Task: find the strain along [11-20] under uniaxial stress at which SiC (P6_3mc) has a mean nearest-neighbour distance of 1.8901 Å (tolerance 0.0002 Å). Calculations are run with LAK in VASP 6.6.1. Runs are possible only at the following settings: -2, -1, 0, +1 and +2 %.

Run 1, at 0 %: 1.8886 Å. The value so far is too low. Since stretching a crystal usually moves its atoms apart, the next setting was taken on the side this indicates: +1 %, which gave 1.8895 Å. The linear estimate is about +1.7 %. Nearest setting: +2 %. Result: 1.8901 Å. This falls within the tolerance, so no further settings were tried.